I am looking for the thickness of a film with (11-20) faces at which the mean nearest-neighbour distance of ZnCdO2 (P3m1) comes to 2.0125 Å (within 0.0020 Å), using SevenNet-0 in SevenNet. For this question I am limited to the settings 5.1, 6.8, 8.4 and 10.1 Å, and I cannot place runs between them.

I started at 8.4 Å, which gives 2.0069 Å. The value is below the target, and with a single point I cannot tell which way to move. I tried 6.8 Å next and got 1.9904 Å.

Since the result moved away from the target, I reversed direction to 10.1 Å. There the value is 2.0124 Å. That is close enough to the target of 2.0125 Å, and the search ends here.